Setting the maximum atomic spin moment of NbCrN2 (P4/mmm) by strain along [100] under uniaxial stress

Target: a maximum atomic spin moment of 2.80 μB for NbCrN2 (P4/mmm), within 0.01 μB. Setting: strain along [100] under uniaxial stress. Method: r2SCAN in VASP 6.6.1. For the record, PBEsol was used to relax the crystal structures before these values were calculated. The available settings are limited to -3, -1.5, 0, +1.5 and +3 %.

First up is +3 %, giving 2.91 μB.

Run one used an extreme setting, and its value was too high. That leaves settings on one side only, and 0 % comes next, giving 2.85 μB.

A straight line through the last two runs reaches the target at about −2.5 %. The nearest available setting is −3 %, which gives 2.80 μB.

This result is within tolerance, and the search is done.